Which of 11 crystals that contain calcium has a formation energy of -0.981 eV/atom, within 0.100 eV/atom? Candidates are calculated one at a time, using MACE-MPA-0+D3(BJ) in MACE. Earlier calculations supply the volume per atom for each candidate. The table below gives them.

```
candidate	volume per atom (Å³)
CaZrAl2O6 (P4/mmm)	9.78
CaSn3Se2S2 (P4/mmm)	25.29
Ba2Ca2BiPS (I4mm)	32.63
Ca2TeSe (R-3m)	28.18
CaMg7Si4 (P-43m)	21.29
Ba2CaTi3O9 (P-3m1)	12.43
CaSn3SeS3 (P4/mmm)	24.64
Ca2ZrTiO6 (Pmm2)	13.56
Ca3P2O8 (R-3m)	11.54
CaCu2O2 (I4_1/amd)	12.97
Ca2MgHg3O6 (C2/m)	15.96
```

For crystals that contain calcium, volume per atom and formation energy tend to rise together. Earlier results show a larger volume per atom mostly paired with a higher formation energy. This steers the choice.

Candidate one is Ba2CaTi3O9. Result: -3.305 eV/atom. The result is too low. Next is CaSn3Se2S2, with a larger volume per atom (25.29 Å³). It gives -0.929 eV/atom. The result matches -0.981 eV/atom. This crystal is the answer.